Using rev-vdW-DF2 in Quantum ESPRESSO, I searched for the pressure that gives BN (P-6m2) a Poisson's ratio of 0.2269, within 0.0010. Runs were possible only at 0, 1.5, 3 and 6 GPa, so the answer is limited to these settings.

I start at 3 GPa, which gives 0.2322.
The result lies above the target, but the direction is not yet clear from one run, so I try 6 GPa. That gives 0.2404.
From a straight line through the last two points, the target should lie at about 1.1 GPa. The closest setting I can use is 1.5 GPa, and it gives 0.2269.
This falls within the tolerance, so I ended the search.